Searching crystals that contain gallium for a given Young's modulus

Which of 10 crystals that contain gallium has a Young's modulus of 50.30 GPa, within 6.00 GPa? The Young's modulus is calculated for one candidate at a time with SevenNet-l3i5+D3(BJ) in SevenNet.

Earlier calculations give the formation energy of every candidate. These values are collected in the following table.

```
candidate          formation energy (eV/atom)
Al4GaP5 (I-4)                         -0.5577
CaLiGaAs2 (P3m1)                      -0.7952
ScGa2InO6 (P-3m1)                     -2.2839
Ga4Se3S (Pm)                          -0.6016
GaIn5SbAs5 (Cm)                       -0.1627
AlGaIn2O6 (P-3m1)                     -2.0729
AlGa2As3N6 (Cm)                       -0.2441
Zn3AlGaO6 (R3m)                       -1.9042
RbGaH8N4 (P4/n)                       -0.4357
ScGaIn2O6 (P-3m1)                     -2.1732
```

Among crystals that contain gallium, a higher formation energy has in earlier results mostly gone together with a lower Young's modulus. The search draws on this tendency.

1. For AlGaIn2O6, the first candidate, the calculation yields 202.72 GPa.
2. The value lies above the target. A higher formation energy is called for, and GaIn5SbAs5, at -0.1627 eV/atom, gives 52.81 GPa.

The result falls within the tolerance around the target. This crystal is therefore the one looked for, found after two runs.